The longitudinal speed of sound of crystals of three elements and a search for a chosen value

The question here was which of the 10 crystals of three elements reaches a longitudinal speed of sound of 7.485 km/s to within 0.100 km/s. I used PBEsol in the unnamed code and calculated the candidates one after the other.

From earlier calculations, I already knew the volume per atom of each candidate. These values are listed here:

\begin{tabular}{lrr}
\hline
candidate & structure & volume per atom (Å³) \\
\hline
SrNiF6 & R-3m & 12.1 \\
YHfN2 & R-3m & 12.6 \\
Ge2SnN4 & Imma & 11.0 \\
TaW2Ge6 & C222 & 15.2 \\
Ti2PdSi2 & P4/mbm & 14.5 \\
MgCdS2 & P-3m1 & 18.8 \\
RbZnF3 & cubic perovskite & 13.8 \\
Ni5SiAs & P4/mmm & 11.5 \\
AlCuRu2 & Pmm2 & 13.1 \\
Ba2Cl3F & Pmc2\_1 & 25.3 \\
\hline
\end{tabular}

Among crystals of three elements, a larger volume per atom mostly goes with a lower longitudinal speed of sound, according to earlier results. This helped me decide which candidate to try. For RbZnF3, the first candidate, I got a longitudinal speed of sound of 5.092 km/s. To bring the result up, I went to Ge2SnN4, which has a smaller volume per atom (11.0 Å³). Its result was 7.534 km/s. That meets the target of 7.485 km/s within the tolerance, so this is the crystal I wanted, found after two runs.